### Searching crystals of four elements for a wanted effective hole mass

The task is to find, among 12 crystals of four elements, a crystal with an effective hole mass of 0.398 mₑ give or take 0.050 mₑ. We work through the candidates one by one, using PBEsol in VASP 6.6.1. For each candidate, the band gap is already known from earlier calculations. The values are collected in the following table.

```
candidate,structure,band gap (eV)
TaCu3Te3Se,R3m,1.001
LuYH6O6,P-6,3.707
Mg4Si3GeN8,P1,3.684
InAg2BSe4,I-4,0.456
Al2Ga2Bi2Se9,Pbam,0.453
CaZnHgTe3,P3m1,0.404
Mg5Zn3Se4S4,Cm,1.808
BPS2O2,C2,2.626
AlIn4As2P3,Cm,0.564
BaCaBr2F2,R3m,4.660
NbGaPb2O6,P4/mmm,1.127
Ca8Bi3AsO2,Amm2,0.880
```

We can use what earlier results tell us about crystals of four elements. In these, the ones with a larger band gap mostly also have a larger effective hole mass, and this steers the search.

1. Starting with BPS2O2, we find an effective hole mass of 0.893 mₑ.
2. Too high. The next candidate should have a smaller band gap, so we pick TaCu3Te3Se, with 1.001 eV, and get 0.365 mₑ.

That makes this crystal the one we wanted, and the search is done.